### Selecting crystals of two elements by minimum direct gap

The target is a minimum direct gap of 3.580 eV, within 0.200 eV, among 12 crystals of two elements. Each candidate is calculated in turn with PBEsol, using the unnamed plane-wave code.

Below, the formation energy of each candidate is given as found in earlier calculations.

```
candidate        formation energy (eV/atom)
Si7Ge (Pm)                            0.014
Y2O3 (Pbcn)                          -3.591
CaS (rock salt)                      -2.226
HfS2 (Pca2_1)                        -1.509
HfO2 (P4_2/nmc)                      -3.521
Al2O3 (Pbcn)                         -3.013
Mg3As2 (P-3m1)                       -0.607
ZnO (P6_3mc)                         -1.464
Sc2O3 (R3m)                          -3.501
LaCl3 (Fm-3m)                        -2.180
AlSe (Pnnm)                          -0.589
HfO2 (Pnma)                          -3.475
```

Within crystals of two elements, earlier results link a higher formation energy to a smaller minimum direct gap in most cases, which guides the choice of candidates.

HfO2 (Pnma) comes first. Its minimum direct gap is 3.291 eV. With the result too low, HfO2 (P4_2/nmc) is chosen for its lower formation energy of -3.521 eV/atom. It returns 4.653 eV. With the result too high, Sc2O3 is chosen for its higher formation energy of -3.501 eV/atom. It returns 3.596 eV. The search ends here, since this crystal meets the target of 3.580 eV.